Searching films with (11-20) faces for a target ionisation energy

The task is to find, among 14 films with (11-20) faces, the one with an ionisation energy of 5.286 eV within 0.090 eV. Calculations with PBEsol in GPAW treat the candidates one by one. A separate method, PBE, supplies the relaxed crystal structures used here. For each candidate, the band gap is already known from earlier calculations:

```
candidate	crystal structure	film	band gap (eV)
GeSn2C(11-20)	R3m	4.0 Å	0.46
MgCdSe2(11-20)	P3m1	4.3 Å	2.55
LiNbO2(11-20)	P6_3/mmc	7.3 Å	0.41
GaInAs2(11-20)	R3m	4.2 Å	1.51
In2AsP(11-20)	R3m	8.6 Å	0.96
Al2PN(11-20)	R3m	6.9 Å	1.30
MgCd3Te2Se2(11-20)	P3m1	11.3 Å	1.36
InBP2(11-20)	R3m	7.4 Å	0.55
GaAlP2(11-20)	P3m1	3.9 Å	2.08
Si3Ge(11-20)	P3m1	15.6 Å, H-capped	0.93
Zn4TeSe2S(11-20)	P3m1	8.2 Å	1.88
SrIn2SbP(11-20)	P6_3mc	8.8 Å	0.24
GeSn(11-20)	R-3m	4.4 Å, H-capped	1.45
AlGaPN(11-20)	R3m	3.5 Å	2.39
```

Among films with (11-20) faces, a larger band gap mostly goes with a higher ionisation energy, according to earlier results. The search uses this to choose candidates.

AlGaPN(11-20) comes first and gives 5.896 eV. Too high. A candidate with a smaller band gap follows, namely Zn4TeSe2S(11-20) at 1.88 eV, and yields 5.634 eV. A straight line through the last two results reaches the target at a band gap near 1.20 eV. Nearest among those left is Al2PN(11-20) (1.30 eV), with a result of 5.309 eV. The search ends here, after three runs, with this crystal as the answer.